Our task is to find the biaxial strain in its plane for which the film height of HfIN (single layer) comes to 7.017 Å, allowing a deviation of 0.009 Å. The calculations are done with PET-OMat-S+D3(BJ) in UPET 0.3.1. Keep in mind that the search is limited to the settings -2, -1, 0, +1 and +2 %, because runs can only be carried out at these.

The first run, at -1 %, gives 6.967 Å. We are below the target. To learn which way to go, we need a second run, and at 0 % it gives 6.921 Å. Drawing a straight line through the last two results, we expect the target near -2.1 %. We take the closest setting we can, -2 %, and get 7.012 Å. That is close enough to the target of 7.017 Å, and no further runs were needed. In total the search took three runs.